Searching crystals of three elements for a wanted mean nearest-neighbour distance

Suppose we want a crystal with a mean nearest-neighbour distance of 2.680 Å, give or take 0.040 Å, among 10 crystals of three elements. We calculate the mean nearest-neighbour distance of the candidates one by one with SevenNet-0+D3(BJ), using SevenNet 0.13.0.

Here are the candidates with their mean atomic mass, which is known in advance.

| candidate | structure | mean atomic mass (u) |
|---|---|---|
| MgSiO3 | Pnma | 20.08 |
| Ta5NbO15 | P1 | 58.94 |
| Ga3InAs4 | Pm | 77.96 |
| ZnPO3 | R3 | 28.87 |
| TiSiO4 | R-3m | 23.32 |
| MgSiN2 | P3m1 | 20.10 |
| BiSbTe3 | Cm | 142.71 |
| AlGa5Sb6 | P3m1 | 92.18 |
| GaInO3 | R3m | 46.51 |
| BPS4 | I-4 | 28.34 |

Earlier results for crystals of three elements show that those with a higher mean atomic mass mostly have a larger mean nearest-neighbour distance. We used this to guide our choice of candidates. The calculation for MgSiN2, the first candidate, gives 1.789 Å. We need to bring the value up, so the next crystal should have a higher mean atomic mass. We pick AlGa5Sb6 (92.18 u) and get 2.655 Å. That matches the target of 2.680 Å, and so this crystal is the one sought. The search took two runs in total.